This entry follows a search among 15 crystals of space group I-4m2 for a transverse speed of sound of 3.2 km/s, to within 0.1 km/s. Each candidate was calculated in turn with PET-OMat-S+D3(BJ) in UPET.

The mean nearest-neighbour distance of each candidate is known from earlier calculations and listed below.

```
candidate	mean nearest-neighbour distance (Å)
NbAlO4	1.9338
ZnHg2S3	2.4532
ZnHg2Se3	2.5714
Al6GaP7	2.3596
Zn5Te3Se2	2.5401
ZnHg2Te3	2.7444
Mg3TeSe2	2.6072
GaIn2Sb3	2.7544
MgCd4TeS4	2.5458
Al6GaAs7	2.4546
Al2GaSbP2	2.4269
Al2BAsP2	2.2221
Zn3TeSe2	2.4936
Hg5TeSe4	2.6977
In2AgAsTe2	2.7067
```

Within crystals of space group I-4m2, the mean nearest-neighbour distance and the transverse speed of sound have mostly moved in opposite directions in earlier results: a larger mean nearest-neighbour distance, a lower transverse speed of sound. That helps decide where to look.

Starting with ZnHg2Se3, the calculated transverse speed of sound is 1.5 km/s. The result lies below the target. We therefore moved to a smaller mean nearest-neighbour distance and tried Al6GaP7 (2.3596 Å), which gives 4.3 km/s. Drawing a straight line through the two most recent results gives a mean nearest-neighbour distance of roughly 2.4428 Å. Among those left, ZnHg2S3 (2.4532 Å) is nearest, and its result is 1.7 km/s. The last two results, joined by a straight line, suggest a mean nearest-neighbour distance of about 2.3992 Å. The nearest candidate still available is Al2GaSbP2 at 2.4269 Å. It gives 3.1 km/s. That settles it. This crystal is the one looked for, after four runs in total.